A search among crystals of three elements for a prescribed density

Which of 10 crystals of three elements has a density of 5.799 g/cm³, within 0.200 g/cm³? To answer this, the density is calculated candidate by candidate at the PBE+D3(BJ) level using the unnamed plane-wave code.

Each candidate is listed below together with its mean atomic mass, which is known beforehand.

| candidate | structure | mean atomic mass (u) |
|---|---|---|
| W2SeS3 | C2/m | 90.5 |
| Au2IBr | I4_1md | 150.2 |
| AlB2P3 | P-3m1 | 23.6 |
| GaAuS2 | P3m1 | 82.7 |
| InAgI4 | R-3m | 121.7 |
| VWS4 | P-6m2 | 60.5 |
| VSeS | P-3m1 | 54.0 |
| ZrTiS4 | P-3m1 | 44.6 |
| ZrTiSe4 | P2/m | 75.8 |
| ZrHf2Se6 | C2/m | 102.4 |

Among crystals of three elements, previous calculations show that a higher mean atomic mass generally accompanies a higher density. The selection is informed by this correlation. Au2IBr is calculated first and gives 8.082 g/cm³. Since the result lies above the target, the next candidate should have a lower mean atomic mass. The choice is W2SeS3 (90.5 u), giving 8.309 g/cm³. W2SeS3 does not follow the expected trend, as its result lies further from the target. Evidently the mean atomic mass is not decisive on its own, and further candidates are calculated. With the value too high, a lower mean atomic mass is sought, and ZrTiS4 (44.6 u) is selected. It returns 3.700 g/cm³. A linear estimate from the last two results suggests that the target corresponds to a mean atomic mass near 65.5 u. The nearest remaining candidate is VWS4, with 60.5 u, which yields 5.926 g/cm³. This crystal thus satisfies the target, and the search ends after four runs in total.